We search among 10 crystals of two elements for one with an effective electron mass of 0.283 mₑ within 0.060 mₑ, computing one candidate at a time with PBEsol in Quantum ESPRESSO. The crystal structures stem from an earlier relaxation with PBE. We take the minimum direct gap of each candidate from earlier calculations and collect it in the table below.

```
candidate  structure  minimum direct gap (eV)
TiO2            C2/m                      2.9
In2O3           R-3c                      0.9
ZrO2        P4_2/nmc                      4.1
TiO2        P4_2/nmc                      2.5
NaO             Immm                      2.0
TiO2           Fd-3m                      3.2
ScN         P6_3/mmc                      1.1
CdF2            Pbcn                      2.8
SnO2        P4_2/nmc                      0.7
ZrO2          P2_1/c                      3.6
```

The choice follows a trend seen in earlier results for crystals of two elements. Those with a larger minimum direct gap mostly also have a larger effective electron mass.

We start with ZrO2 (P2_1/c). The calculation gives 1.630 mₑ. The result lies above the target. We move to a smaller minimum direct gap and choose SnO2 (0.7 eV), which yields 0.131 mₑ. From a linear estimate through the last two points, the target lies at a minimum direct gap of about 1.0 eV. In2O3, at 0.9 eV, comes closest and returns 0.131 mₑ. The result lies below the target. We move to a larger minimum direct gap and choose ScN (1.1 eV), which yields 0.351 mₑ. After four runs, we stop the search. Judging from the results and the rule that guides the search, the wanted crystal has a minimum direct gap between 0.9 eV and 1.1 eV. No remaining candidate has a minimum direct gap in this interval. Of the computed crystals, ScN comes closest, with 0.351 mₑ.